Which of 16 crystals of four elements has a band gap of 2.236 eV, within 0.100 eV? To find out, we calculate the band gap for one candidate after another with revPBE in GPAW.

We start from the formation energy of each candidate, which earlier calculations provide, as shown in the following table.

| candidate | structure | formation energy (eV/atom) |
|---|---|---|
| HfAl2PbO6 | P4/mmm | -2.244 |
| ScAlGaN3 | Imm2 | -0.812 |
| MgGeSeS | R3m | -0.680 |
| SrCaSn2O6 | Fm-3m | -1.952 |
| TiTaCN | P3m1 | -0.934 |
| MgPbSeS | R3m | -0.847 |
| ZrTaCN | P3m1 | -0.997 |
| YAl2GaO6 | R3 | -2.567 |
| LuAl2GaO6 | R3 | -2.567 |
| Al3SbAsP | Imm2 | -0.392 |
| YSc2InN4 | P4mm | -1.112 |
| AlIn2AsP2 | Cm | -0.353 |
| LuAlGa2O6 | R3 | -2.298 |
| TiTa2VC2 | P3m1 | -0.563 |
| Al2Ga6As7P | Cm | -0.398 |
| CaHfAl2O6 | P4/mmm | -2.661 |

For crystals of four elements, earlier results suggest that the formation energy and the band gap mostly move in opposite directions, so those with a higher formation energy tend to have a smaller band gap. This guides the choice.

1. A first calculation for MgGeSeS gives a band gap of 1.056 eV.
2. Below target. A candidate with a lower formation energy is taken: YSc2InN4, formation energy = -1.112 eV/atom, giving 0.510 eV.
3. With YSc2InN4 the value moved the wrong way, so factors other than the formation energy must play a part. The search goes on. Because the result is too low, we choose HfAl2PbO6 next, whose formation energy of -2.244 eV/atom is lower. Its value is 2.207 eV.

With this result the search is complete, as this crystal is the one we set out to find.